Candidates among crystals of space group I-4 for a chosen effective hole mass

Which of 12 crystals of space group I-4 has an effective hole mass of 0.204 mₑ, to within 0.030 mₑ? Each candidate is calculated in turn with r2SCAN in GPAW.

The minimum direct gap of each candidate, known from earlier calculations, is listed below.

<table>
<tr><th>candidate</th><th>minimum direct gap (eV)</th></tr>
<tr><td>In2HgSe4</td><td>1.067</td></tr>
<tr><td>AlAgSnTe4</td><td>1.218</td></tr>
<tr><td>ZnGa2Se4</td><td>2.045</td></tr>
<tr><td>TiSnSe4</td><td>1.169</td></tr>
<tr><td>Ga4InAs5</td><td>0.744</td></tr>
<tr><td>VBO4</td><td>3.321</td></tr>
<tr><td>Li2HgI4</td><td>2.526</td></tr>
<tr><td>Li2ZnSnS4</td><td>2.705</td></tr>
<tr><td>Si9Ge</td><td>1.491</td></tr>
<tr><td>ZrSnSe4</td><td>1.427</td></tr>
<tr><td>Si4Ge5Sn</td><td>1.471</td></tr>
<tr><td>AlGaAg2Se4</td><td>1.272</td></tr>
</table>

Among crystals of space group I-4, a larger minimum direct gap has mostly gone with a larger effective hole mass in earlier results. The search uses this to pick the next candidate.

Si4Ge5Sn is tried first and gives 0.140 mₑ. Too low, so Si9Ge is chosen next for its larger minimum direct gap of 1.491 eV. Its result is 0.210 mₑ. That matches the target of 0.204 mₑ, and the search stops after two runs.